Here 10 crystals of space group I-4 are screened for a minimum direct gap of 1.737 eV, with a tolerance of 0.090 eV, by calculating one candidate after the other with PBEsol in VASP. For each candidate, the volume per atom is known from previous calculations and is shown below.

```
candidate   volume per atom (Å³)
SiGeS4                      22.5
CaIn2Se4                    28.0
Zr2TiSiO8                   10.2
TiHg2Se4                    26.6
LiBePS4                     18.7
SiSnS4                      24.6
SrZrSnPbO6                  13.6
VBi2AsO8                    12.6
SiPbS4                      25.4
SiGeSn2O8                   10.1
```

Among crystals of space group I-4, earlier results indicate that a larger volume per atom usually goes with a smaller minimum direct gap. That trend is used to guide the search.

First up is Zr2TiSiO8, with a result of 3.417 eV.

That is too high, so the next candidate should have a volume per atom that is larger: SiSnS4, with 24.6 Å³. It gives 2.218 eV.

Being too high, this calls for a candidate with a volume per atom that is larger. CaIn2Se4, at 28.0 Å³, gives 1.693 eV.

This is the crystal we were looking for, so the search stops here.